PBE calculations in GPAW locate the thickness of a hydrogen-capped film with (100) faces that gives SiGe (Pmma) an ionisation energy of 5.06 eV, within 0.02 eV. We can run calculations only at 4, 5.9, 7.9 and 9.9 Å.

We start at 5.9 Å and obtain 4.76 eV.

That lies below the target. One run cannot show which way to move, so the next run goes to 4 Å and gives 5.05 eV.

The result lies within the tolerance, which ends the search after two runs.